At what pressure does the lattice parameter c of NbS2 (P6_3/mmc) reach 11.60 Å, to within 0.04 Å? We answer this with calculations using PBE+D3(BJ) in GPAW. Only the settings 0, 2, 4, 6 and 8 GPa are open to calculation, so the search proceeds over this list alone.

A first calculation at 8 GPa yields 11.18 Å. So far the value is too low. Since pressure usually shortens the lattice parameters, the next setting should lie on the side that corrects this, and we therefore try 6 GPa, which gives 11.29 Å. If the last two results are joined by a straight line, the target falls at about 0.4 GPa. We calculate at 0 GPa, the available setting nearest to it, and get 11.88 Å. A straight line through the last two runs reaches the target at about 2.8 GPa. The nearest available setting is 2 GPa, and it gives 11.61 Å. Since this is close enough to the target of 11.60 Å, no further runs are needed.